Among 10 crystals of space group R3m, a crystal with a maximum zone-centre phonon frequency without LO shift of 309.2 cm⁻¹, within 20.0 cm⁻¹, was sought. Candidates were calculated one after another using PET-OMAD-S in UPET 0.3.1.

The following values of bulk modulus, one per candidate, came from earlier calculations.

```
candidate	bulk modulus (GPa)
AlIn4Sb4As	47
YSc2In2N5	178
ZnSnAsP	62
Mg4TeSeS2	47
SiGePbC	78
MgCd3Te2S2	47
Y2Al2GaN5	142
Ta3Al2Si2C3	178
Li3GaIn	35
Al5B2Sb2As5	75
```

Candidates were picked using a trend seen in earlier results for crystals of space group R3m, where those with a higher bulk modulus mostly showed a higher maximum zone-centre phonon frequency without LO shift.

1. The first candidate was YSc2In2N5, with a maximum zone-centre phonon frequency without LO shift of 616.7 cm⁻¹.
2. The result was above the target, so the next candidate had a lower bulk modulus. This was SiGePbC (78 GPa), which gave 724.0 cm⁻¹.
3. The result for SiGePbC did not follow the rule of thumb and moved away from the target. Bulk modulus was evidently not all that mattered, and further candidates were calculated. Being too high, the value called for a crystal with a lower bulk modulus. AlIn4Sb4As, at 47 GPa, was chosen and gave 309.0 cm⁻¹.

Its result lay close enough to the target of 309.2 cm⁻¹, so this was the crystal that was looked for.